### A chosen elastic constant C33 sought among crystals of space group R3m

Among 11 crystals of space group R3m, one with an elastic constant C33 of 128.25 GPa, within 10.00 GPa, was to be found. Candidates were calculated one at a time with PET-OMAD-S in UPET 0.3.1.

The volume per atom of each candidate is known from earlier calculations and is listed below.

\begin{tabular}{lr}
\hline
candidate & volume per atom (Å³) \\
\hline
Ge3Pb & 27.2 \\
Ga2In2Sb3P & 29.1 \\
Sc3GaInN5 & 11.1 \\
TiRuCN & 9.8 \\
Zr3HfWC5 & 12.0 \\
GaIn3Bi2As2 & 31.4 \\
LaTlAsCl & 31.0 \\
Ge7Pb3 & 28.1 \\
W3Mo4 & 15.5 \\
TiAl2Cu & 14.8 \\
Si2Ge2Sn & 23.5 \\
\hline
\end{tabular}

The candidates were chosen with the help of earlier results for crystals of space group R3m, in which a larger volume per atom mostly goes together with a lower elastic constant C33. First, Sc3GaInN5 was calculated, with a result of 369.87 GPa. The result exceeded the target, and Si2Ge2Sn, whose volume per atom was 23.5 Å³, was chosen for its larger volume per atom. It gave 121.38 GPa. This crystal is therefore the one that was looked for, and the search was ended there.